### How to screen crystals of space group I-4 for a target lattice parameter a

In this example, the question is which of 10 crystals of space group I-4 has a lattice parameter a of 5.4655 Å, within 0.0500 Å. We calculate the lattice parameter a for one candidate at a time, using OFR2 in VASP 6.6.1.

The mean atomic mass of each candidate is already known, as listed in the table below.

| candidate | mean atomic mass (u) |
|---|---|
| AlGaAg2S4 | 55.1 |
| BeCu2GeTe4 | 89.9 |
| BeCu2GeSe4 | 65.6 |
| Na2AlGaS4 | 33.9 |
| CuAgHgSiTe4 | 113.8 |
| Be2SiGeP4 | 30.3 |
| AlGaAu2S4 | 77.4 |
| Be2SiGeAs4 | 52.3 |
| YScV2O8 | 30.3 |
| Lu4GeSnTe2 | 143.3 |

For crystals of space group I-4, earlier results show a common pattern: when the mean atomic mass is higher, the lattice parameter a is mostly larger as well. Let's use that to pick candidates. We begin with YScV2O8. Its calculated lattice parameter a is 4.9296 Å. Because the result is too low, we choose AlGaAu2S4, whose mean atomic mass of 77.4 u is higher. Its result is 5.6077 Å. From the last two results, a linear estimate points to a mean atomic mass of roughly 67.5 u. We try BeCu2GeSe4, whose mean atomic mass of 65.6 u is nearest, and obtain 5.4737 Å. That value is close enough to the target of 5.4655 Å, and this crystal is the one the search was after. It took three runs.